### A target elastic constant C33 among crystals of three elements

I look for an elastic constant C33 of 318 GPa, within 20 GPa, among 12 crystals of three elements. The calculations are done with PET-OMat-S in UPET, one crystal at a time. Here is the mean nearest-neighbour distance of each candidate, as found in earlier calculations.

```
candidate  structure  mean nearest-neighbour distance (Å)
MgHg5S6         P3m1                                 2.56
VAlC2         P6_3mc                                 1.91
Al4CdPt         R-3m                                 2.56
TiNbCu        P4/nmm                                 2.71
TiMo2N3        P-6m2                                 2.16
MoSi3C4         P3m1                                 1.91
CoRhAs         P-62m                                 2.42
ScAuTe2          R3m                                 2.77
NiCuRu2          R3m                                 2.56
Mn2TeSe         P3m1                                 2.61
SrYMg4        P6_3mc                                 3.24
ZrTa2N3        P-3m1                                 2.22
```

Among crystals of three elements, a larger mean nearest-neighbour distance has mostly gone with a lower elastic constant C33 in earlier results, so I let that steer the search.

Starting with CoRhAs, I get 187 GPa. Since the value lies below the target, I choose a crystal with a smaller mean nearest-neighbour distance. This is ZrTa2N3 (2.22 Å), which gives 330 GPa. The result lies within the tolerance of the target, which makes this the crystal I wanted.